Sought: a crystal among 10 crystals of space group Im-3 whose maximum atomic spin moment is 3.09 μB, within 0.06 μB. The maximum atomic spin moment is obtained with PBE+U in VASP, for one candidate at a time. Values of the volume per atom from earlier calculations are given below for all candidates.

| candidate | volume per atom (Å³) |
|---|---|
| CaCr3Ni4O12 | 9.98 |
| LiMn3Fe4O12 | 10.37 |
| Zn3Cr4CdO12 | 10.22 |
| KCr4Ni3O12 | 10.12 |
| KMn4Cr3O12 | 10.45 |
| Cr7AgO12 | 10.40 |
| CaMn4Ni3O12 | 9.82 |
| LaFe7O12 | 10.88 |
| EuFe4Sb12 | 22.97 |
| SrTi4Fe3O12 | 10.89 |

In the earlier results for crystals of space group Im-3, the maximum atomic spin moment was mostly larger for crystals whose volume per atom is larger. This trend guided the order in which candidates were examined.

1. First, CaCr3Ni4O12 is calculated, giving a maximum atomic spin moment of 2.92 μB.
2. With the result too low, KMn4Cr3O12 is taken next, as its volume per atom of 10.45 Å³ is larger. It gives 3.68 μB.
3. The last value lies above the target. Moving to a smaller volume per atom, KCr4Ni3O12 (10.12 Å³) is calculated, and 2.70 μB is obtained.
4. The last value lies below the target. Moving to a larger volume per atom, Cr7AgO12 (10.40 Å³) is calculated, and 3.04 μB is obtained.

The target of 3.09 μB is matched within the tolerance by this crystal, and the search was closed after four runs.